## How the biaxial strain in the (001) plane sets the in-plane stress of Si7Sn (Amm2)

Suppose we need the in-plane stress of Si7Sn (Amm2) to be −1.175 GPa, to within 0.100 GPa. At which biaxial strain in the (001) plane does that happen? Calculations with CHGNet 0.3.0 in the chgnet package can tell us. In this tutorial, the only settings we can run are -2, -1, +1 and +2 %.

To begin, a run at −1 % yields −0.581 GPa. So far the value is too high. Since more stretching needs more tensile stress, the next setting should lie on the side this points to, so we try −2 %. It gives −1.139 GPa. This result is close enough to the target of −1.175 GPa, and the search stops here after two runs.